**Pressure needed for the target band gap of ZrO2 (fluorite)**

Goal: the pressure at which the band gap of ZrO2 (fluorite) reaches 4.95 eV, within 0.01 eV. Calculations with G0W0@LDA in ABINIT 10.8.3 answer this. The crystal structures were relaxed beforehand with PBE. Only the settings 0, 2.5, 5, 7.5 and 10 GPa are available for runs.

We start at 0 GPa and obtain 4.91 eV.

Result of the first run: too low, at the end of the range of settings. The search therefore continues on the one remaining side, with 5 GPa, which gives 4.99 eV.

By a straight line through the last two points, the target lies near 2.5 GPa. At 2.5 GPa, the closest available, the result is 4.95 eV.

This is within tolerance of the target, so the search ends.

Runs to date, in order of execution:

```json
[
  {"pressure (GPa)": 0, "band gap (eV)": 4.91},
  {"pressure (GPa)": 5, "band gap (eV)": 4.99},
  {"pressure (GPa)": 2.5, "band gap (eV)": 4.95}
]
```